The task was to find which of 10 crystals of space group Pmmm that contain oxygen has a shear modulus of 73.3 GPa, within 1.0 GPa. The shear modulus was calculated for one candidate at a time with MACE-MPA-0 in MACE.

From earlier calculations, the volume per atom was available for every candidate:

```
candidate  volume per atom (Å³)
HfGeO4                   11.356
ZrHfGe2O8                11.527
TaNb3O8                  12.192
ZrGeO4                   11.664
Si3SnO8                   9.227
TiGeO4                   10.231
TiVO4                    10.551
Hf3WO8                   10.848
TiTaNb2O8                11.897
HfTiV2O8                 11.090
```

For crystals of space group Pmmm that contain oxygen, earlier results indicated that the shear modulus was mostly lower where the volume per atom was larger. The search made use of this.

The search started with Si3SnO8, which gave 154.0 GPa. The value was above the target. TaNb3O8 followed, with a larger volume per atom of 12.192 Å³, and yielded 71.9 GPa. A linear estimate from the last two results placed the target near a volume per atom of 12.141 Å³. The closest remaining candidate, TiTaNb2O8 at 11.897 Å³, returned 73.4 GPa. The requirement was met, and no further crystals were examined.